This section finds, by PBE+D3(BJ) calculations in VASP, the strain along [1-100] under uniaxial stress at which the uniaxial stress of WMoSe2S2 (P-6m2) comes within 0.2 GPa of −2.1 GPa. Calculations are available only at -1, -0.5, +0.5 and +1 %.

The first run, at −0.5 %, gives −1.1 GPa. The result is too high. The next setting, −1 %, was taken on the side indicated by the fact that more stretching needs more tensile stress. It gave −2.1 GPa. This meets the target within the tolerance. No further runs were made.